### Which value of the biaxial strain in the (0001) plane gives ZnO (wurtzite) the wanted volume per atom

At which biaxial strain in the (0001) plane does the volume per atom of ZnO (wurtzite) come to 11.67 Å³, within 0.02 Å³? We answered this with LDA calculations in VASP. Only 0, +1.2, +2.4 and +3.6 % are available as settings for the runs.

We started at 0 %. This gives 11.43 Å³. The current result is too low. Because stretching a crystal usually gives it more volume, the search moved to +2.4 %, which gave 11.68 Å³. This is within the tolerance, and the search ends. Interpolated between runs, 11.67 Å³ is reached at about +2.30 %.